Problem: at which strain along [001] under uniaxial stress does the mean nearest-neighbour distance of SiGeSn2 (Pm) reach 2.5508 Å, within 0.0009 Å? Calculations with PBE in GPAW answer this. Results can be obtained for -3, -2, -1 and 0 %, and for no other settings.

The first run, at 0 %, gives 2.5628 Å. Next step: −2 %, chosen because the value is too high and stretching a crystal usually moves its atoms apart. This run gives 2.5512 Å. That result is close enough to the target of 2.5508 Å, and the search stops after two runs.